Target electron affinity among sheets that contain tin

Which of 16 sheets that contain tin has an electron affinity of 5.675 eV, within 0.100 eV? The electron affinity is calculated with SCAN in VASP, one candidate at a time. The calculations used structures previously relaxed with PBEsol.

Earlier calculations give the following values of band gap for the candidates.

| candidate | band gap (eV) |
|---|---|
| SnC | 1.250 |
| SnI2 | 2.295 |
| Sn2SeS | 1.141 |
| GeSn3C4 | 1.468 |
| GeSnS4 | 1.231 |
| GeSnC2 | 1.830 |
| SnSe | 0.900 |
| SnS | 1.603 |
| Ge3SnC4 | 2.235 |
| SnTe | 0.620 |
| Hf4TiSnS12 | 0.767 |
| HfSnS4 | 0.621 |
| Hf2TiSnS8 | 0.946 |
| Hf4PtSnS12 | 1.659 |
| PtSnS4 | 1.578 |
| GeSnSe3S | 0.470 |

Among sheets that contain tin, those with a larger band gap have mostly had a smaller electron affinity in earlier results, and the search uses this as a guide.

The first candidate is SnSe, with a calculated electron affinity of 3.326 eV. The result is too low. The next candidate, GeSnSe3S, has a smaller band gap (0.470 eV) and gives 5.659 eV. The search ends here, since this crystal meets the target within the tolerance.